### Finding a suitable effective hole mass among crystals that contain nitrogen

Here the question is which of 15 crystals that contain nitrogen reaches an effective hole mass of 0.719 mₑ, within 0.030 mₑ. The candidates are calculated with r2SCAN in the unnamed plane-wave code, one at a time.

Earlier calculations already give the minimum direct gap of each candidate, as listed in the table below.

| candidate | minimum direct gap (eV) |
|---|---|
| B6PN5 (P31m) | 4.0 |
| Ga2InBN4 (P3m1) | 1.3 |
| Al2Ga2InN5 (Imm2) | 1.9 |
| Si3N4 (P31c) | 5.4 |
| ZrZnN2 (P3m1) | 3.1 |
| Y2ScAlN4 (Cm) | 1.6 |
| YGaN2 (R-3m) | 2.4 |
| HfAlCN (P3m1) | 0.4 |
| Mg2AsN3 (Cmc2_1) | 3.4 |
| YAlInN3 (P3m1) | 2.4 |
| Y4InN5 (R-3m) | 1.6 |
| ZrCdN2 (P3m1) | 1.7 |
| Sc5GaN6 (P-3m1) | 1.6 |
| Y6AlGaN8 (C2/m) | 1.2 |
| AlGa2N3 (Imm2) | 3.0 |

Since earlier results for crystals that contain nitrogen show that a larger minimum direct gap mostly goes with a larger effective hole mass, we can use the minimum direct gap to guide the choice. First we calculate HfAlCN and obtain 0.274 mₑ. As the value falls short of the target, a crystal with a larger minimum direct gap is chosen next. This is YGaN2, at 2.4 eV, and the result is 0.708 mₑ. This crystal therefore meets the target, and the search stops after two runs.